The aim is to find the biaxial strain in the (001) plane at which Mg3FeSi2O8 (Pmc2_1) has a density of 3.537 g/cm³, to within 0.008 g/cm³. Calculations were carried out with r2SCAN in VASP. Only the following settings can be computed: -1, 0, +1 and +2 %.

The first run, at -1 %, gives 3.595 g/cm³. So far the value is too high. It is known that stretching a crystal usually lowers its density. The search therefore continues with +1 %, and the result is 3.514 g/cm³. According to a straight line through the last two values, the target should be met at roughly +0.4 %. The run at 0 %, the nearest setting available, gives 3.554 g/cm³. The search ends without a setting that satisfies the tolerance. The target, 3.537 g/cm³, falls between the results for the adjacent settings 0 % and +1 %. Of these, 0 % comes closest, giving 3.554 g/cm³. Interpolating linearly, the target would be reached at approximately +0.4 %.